**Search over strain along [010] under uniaxial stress for the target uniaxial stress of NiPtSiGe (Pmn2_1)**

At what strain along [010] under uniaxial stress does the uniaxial stress of NiPtSiGe (Pmn2_1) reach 2.3 GPa, within 0.2 GPa? Calculations with PET-OMat-S in UPET 0.3.1 were used to find out. Bear in mind that we can only look at -3, -1.5, +1.5 and +3 %, since those are the settings for which runs can be done here.

The first run, at -1.5 %, gives -1.2 GPa. The value so far is too low. Since more stretching needs more tensile stress, the next setting to try is +1.5 %, which gives 1.1 GPa. A straight-line estimate through the last two runs lands at about +3.1 %. Since +3 % is the nearest available setting, that was run next, giving 2.3 GPa. This is within the tolerance of the target, so the search stops here after three runs.